# Finding the strain along [100] under uniaxial stress at which AgAu (P4/mmm) has the desired Fermi velocity

The task is to find the strain along [100] under uniaxial stress that gives AgAu (P4/mmm) a Fermi velocity of 12.778 ×10⁵ m/s within 0.020 ×10⁵ m/s. Each run is a PBE calculation in SIESTA. The set of possible settings is fixed: -1, 0, +1 and +2 %.

The first run, at 0 %, gives 12.599 ×10⁵ m/s. The result lies below the target, so a second point is needed to find the direction. At +1 % the value is 12.789 ×10⁵ m/s. That is within the tolerance, so the search stops here. An interpolation between the runs puts the exact value of 12.778 ×10⁵ m/s at roughly +0.94 %.